### Screening crystals of space group P4/mmm that contain nitrogen by Young's modulus

Among 16 crystals of space group P4/mmm that contain nitrogen, one with a Young's modulus of 42.29 GPa, within 10.00 GPa, is wanted. The calculations are done with PET-OMat-S in UPET 0.3.1, candidate by candidate. We start from the formation energy of each candidate, which earlier calculations have already provided:

| candidate | formation energy (eV/atom) |
|---|---|
| VWN2 | -0.448 |
| Mg3BN3 | -0.870 |
| HfTiV2C2N2 | -0.966 |
| Zr2AsN | -0.913 |
| Zr2CN | -1.417 |
| TiTaNb2N4 | -1.119 |
| LaVN2 | -0.553 |
| Mn6FePtN2 | -0.283 |
| NbMoN2 | -0.515 |
| Ca2Mn2N | -0.106 |
| Na2AgN | 0.176 |
| YGaN2 | -0.697 |
| SmTi2AlN | -0.759 |
| ScGaN2 | -0.928 |
| Ti3NbN4 | -1.554 |
| NbAlCN | -0.530 |

For crystals of space group P4/mmm that contain nitrogen, a higher formation energy has mostly gone together with a lower Young's modulus in earlier results, and this helps us decide which candidate to try.

The first candidate is Mn6FePtN2, with a Young's modulus of 140.63 GPa. The value lies above the target. We therefore choose a crystal with a higher formation energy, namely Na2AgN (0.176 eV/atom), which gives 39.41 GPa. This result meets the tolerance, so this crystal is the one we wanted.